Using PySCF with HSE06, we calculate the band gap of one candidate at a time until one of the 17 crystals of space group P-43m comes within 0.1 eV of 1.2 eV. Before these calculations, the structures had been relaxed with PBEsol, which is not the method used for the values here.

The mean atomic mass of all candidates is known beforehand and is given in the table.

```
candidate  mean atomic mass (u)
Cd3HgS4                   83.26
AlB3N4                    14.43
B4AsN3                    20.02
In4SbAs3                 100.73
Cs4BrN                   104.26
In4AsP3                   78.39
Al4SbP3                   40.33
AlB3Sb4                   68.31
ZnHg3Te4                 147.19
VCu3Te4                   94.00
Hg4TeSe3                 145.86
AlIn3N4                   53.43
VCu3Se4                   69.68
Cd4TeS3                   84.18
AlB3As4                   44.89
NbAg3S4                   68.09
Au4BrN                   146.97
```

Among crystals of space group P-43m, a higher mean atomic mass has mostly gone with a smaller band gap in earlier results. This tells us where to look first. The search starts at Cd3HgS4, and the band gap we obtain is 1.4 eV. Too high. We therefore choose VCu3Te4, with a higher mean atomic mass of 94.00 u, and obtain 1.2 eV. This crystal meets the target of 1.2 eV within the tolerance, so it is the one we were looking for. The search took two runs.